Let's search 15 crystals of space group Pmm2 for one whose mean nearest-neighbour distance comes to 2.59 Å, within 0.02 Å, calculating one candidate at a time with PET-OMAD-S in UPET 0.3.1. For every candidate, we already know the mean atomic mass, listed here:

```
candidate     mean atomic mass (u)
Al4SbAsP2                    45.82
Y2AlInN4                     46.96
Ga2In2SbAs3                  89.45
ZrMoSnC                      79.47
In2AsP                       83.88
Al2In4As3N3                  65.00
Al4SbP3                      40.33
CdHgTeSe                    129.89
Al2InBN4                     29.45
GeSnPb2                     151.44
TaNbW2C2N2                   86.70
ZnCdHg2Se2S2                100.13
Ga4SbAs2P                    72.68
ScTiGa2                      58.07
AlInBiAs                    106.43
```

Because earlier results for crystals of space group Pmm2 show a higher mean atomic mass mostly paired with a larger mean nearest-neighbour distance, the mean atomic mass guides which candidate to try.

Starting with Al2In4As3N3, we get a mean nearest-neighbour distance of 2.23 Å.

This undershoots. The search turns to AlInBiAs, whose mean atomic mass is higher at 106.43 u. The result is 2.61 Å.

So the search ends at AlInBiAs, with 2.61 Å, after two runs.